# Finding the biaxial strain in the (001) plane that gives Si2N2O (Cmc2_1) a chosen band gap

For Si2N2O (Cmc2_1), the question is at which biaxial strain in the (001) plane the band gap reaches 7.44 eV, within 0.02 eV. Calculations with G0W0@PBE in VASP answer it one run at a time. These calculations start from structures that had already been relaxed, using PBEsol rather than the method applied here. The calculations can only be carried out at a fixed set of settings, namely -3, -2, -1 and 0 %.

Starting at -1 %, the calculation returns 7.27 eV. That is too low, and a single run does not show which way to move, so a second run is made at 0 %. It gives 7.09 eV. The last two points, joined by a straight line, suggest about -1.9 %. So the next run is at -2 %, the nearest setting, with a result of 7.45 eV. That result lies within the tolerance, and the search ends here, after three runs.